A series of r2SCAN calculations in VASP was undertaken to establish the biaxial strain in the (11-20) plane at which the volume per atom of ScInO3 (P3m1) lies within 0.03 Å³ of 11.82 Å³. Calculations can be carried out only at the following settings: -2.4, -1.2, 0, +1.2 and +2.4 %.

The initial run was made at −2.4 % and produced 11.54 Å³. The value obtained so far is too low. Since stretching a crystal usually gives it more volume, the next run was made at 0 %, which gives 11.82 Å³. The result is within the tolerance, so no further runs are required.